Using PBE+D3(BJ) in CP2K 2026.2, we determine at which biaxial strain in the (0001) plane the strain normal to the plane of Sb2S3 (R-3m) comes to -2.425 %, within 0.300 %. The runs were limited to -2.4, -1.2, +1.2 and +2.4 %, and any answer has to be chosen from among these settings.

The first run, at -1.2 %, gives 1.241 %.

Because a crystal that is stretched in a plane usually gets thinner across it, a result that is too high tells us which side to search on. The next run uses +1.2 % and gives -1.278 %.

A linear estimate from the last two results puts the target near +2.3 %. We run the closest available setting, +2.4 %, and obtain -2.596 %.

This is close enough to -2.425 % to stop, after three runs in total.